This memo tracks a search through 11 crystals that contain selenium for a band gap of 0.333 eV, within 0.070 eV. Each candidate is run separately with PW91 in PySCF. The geometries were taken as relaxed with PBEsol, a different method from the one used for these results. The table gives the mean atomic mass of each candidate, which is known in advance.

```
candidate             mean atomic mass (u)
ZrSe2 (P4_2/nmc)                        83
Pb6SeS5 (C2/m)                         124
Pb4Se3S (Pmm2)                         137
OsSbSe (P2_1/c)                        130
GeSe (R3m)                              76
Hg2SeS (P3m1)                          128
BaSn2PbSe6 (P4/mmm)                    106
GeSnTeSe (R3m)                          99
GeSb2Te3Se (Imm2)                      111
Zn3SeS2 (R3)                            57
Na2Se (antifluorite)                    42
```

Among crystals that contain selenium, those with a higher mean atomic mass mostly have a smaller band gap, judging by earlier results. That shapes which candidate we try.

The first candidate is BaSn2PbSe6, and its band gap comes out at 0.000 eV. Since the value is too low, we try GeSnTeSe, which has a lower mean atomic mass of 99 u. Result: 0.221 eV. Below target, so on to GeSe, where the mean atomic mass is lower (76 u). It gives 0.285 eV. This is the crystal we were looking for, so the search stops after three runs.